This section searches 13 crystals of three elements for one whose minimum direct gap is 4.924 eV, within 0.200 eV. Each candidate is calculated separately with r2SCAN in VASP 6.6.1. These calculations used structures relaxed in advance with PBEsol. The mean atomic mass of each candidate is already known and is listed below.

| candidate | structure | mean atomic mass (u) |
|---|---|---|
| LiScO2 | P4_12_12 | 20.97 |
| Cs3Rb5O4 | Cm | 74.17 |
| Zn5Se2S3 | R3m | 58.10 |
| Zn2In2O5 | P6_3/mmc | 48.93 |
| NaMnAs | P4/nmm | 50.95 |
| MgZnO2 | Pmn2_1 | 30.42 |
| KCdAs | P4/nmm | 75.48 |
| BaInAs | P3m1 | 109.02 |
| VAlO4 | I4_1/a | 23.65 |
| Ge3PbSe4 | Cm | 92.62 |
| ZrHfO4 | P2_1/m | 55.62 |
| LiInO2 | P4_12_12 | 38.44 |
| TaAlO4 | Cmc2_1 | 45.32 |

In selecting candidates, use was made of the observation that crystals of three elements with a higher mean atomic mass mostly have a smaller minimum direct gap, according to earlier results.

Starting with Cs3Rb5O4, the calculated value is 0.801 eV. Since the result is too low, LiScO2 is chosen next for its lower mean atomic mass of 20.97 u. Its calculated value is 4.867 eV. Its value lies within the tolerance, and it is thus the crystal sought.